Which of 9 crystals that contain scandium has a density of 4.72 g/cm³, within 0.20 g/cm³? We answer this by calculating the density of one candidate after another with PBE in VASP 6.6.1.

The candidates and their known mean atomic mass are as follows.

```
candidate    structure  mean atomic mass (u)
Sc2TaNbAgAu         Cm                 111.4
LuYSc2O6           R32                  45.0
Y3Sc2N5           R-3m                  42.7
Sc2SnPbO6       Pmn2_1                  51.2
LaYSc2O6        P4/mmm                  41.4
YScSi2O7          C2/m                  27.5
ScNbTe3            R-3                 104.1
ScBe5           P6/mmm                  15.0
Rb2KScH6         Fm-3m                  26.1
```

For crystals that contain scandium, earlier results indicate that the density is mostly higher where the mean atomic mass is higher. This trend guides the search.

ScBe5 is calculated first and gives a density of 2.40 g/cm³. To raise the result, we select Sc2SnPbO6, with a higher mean atomic mass of 51.2 u. Its value is 6.57 g/cm³. Linear estimation from the last two results points to a mean atomic mass of about 35.1 u. We take LaYSc2O6, whose mean atomic mass of 41.4 u is the closest available, and obtain 5.18 g/cm³. To lower the result, we select YScSi2O7, with a lower mean atomic mass of 27.5 u. Its value is 3.65 g/cm³. No untried candidate has a mean atomic mass in the interval from 27.5 u to 41.4 u, which is where the results and the search rule locate the wanted crystal. The search therefore stops here. The nearest result was that of LaYSc2O6, 5.18 g/cm³.